We seek the strain along [0001] under uniaxial stress at which GaIn2As2P (P3m1) has a density of 4.92 g/cm³, to within 0.01 g/cm³. The density is calculated with PBE using CP2K. Consider only 0, +1, +2 and +3 %, since runs at any other setting are not possible here.

The run at 0 % returns 4.95 g/cm³.

The value so far is too high. Since stretching a crystal usually lowers its density, the next setting is +2 %. It gives 4.89 g/cm³.

Drawing a straight line through the last two results puts the target near +1.0 %. The closest setting available is +1 %. It gives 4.92 g/cm³.

This meets the target of 4.92 g/cm³ within the tolerance. The search ends after three runs.